Co (hcp): finding the biaxial strain in the (0001) plane that gives a chosen volume per atom

We seek the biaxial strain in the (0001) plane at which the volume per atom of Co (hcp) comes to 10.1 Å³, within 0.1 Å³. Each run is a calculation with PBE in VASP 6.6.1. Runs are possible at -4.5, -3, -1.5 and 0 % and at no other setting.

At −1.5 %, the calculation yields 10.6 Å³. At this stage the value is too high. Because stretching a crystal usually gives it more volume, the search moves to −3 %. The result is 10.3 Å³. By a linear estimate, the target lies at about −4.0 %. The closest setting we can use is −4.5 %, which gives 10.1 Å³. With this result the target is met within the tolerance. In total the search took three runs.